**Strain along [001] under uniaxial stress as a handle on the transverse strain of Al5Ni2CuRu2 (P2/m)**

Let's find, for Al5Ni2CuRu2 (P2/m), the strain along [001] under uniaxial stress at which the transverse strain is 0.399 %, allowing 0.080 % either way. The calculations are done with PET-OMat-S in UPET. Here the choice is fixed in advance: a run is possible at -2.4, -1.2, +1.2 and +2.4 % and at no other setting.

First we try +1.2 %, which gives -0.366 %. We are too low at this point. The physics helps here: a crystal that is stretched in one direction usually shrinks across it. So we move to -1.2 %, and that gives 0.384 %. Close enough to 0.399 %, and the search ends after two runs.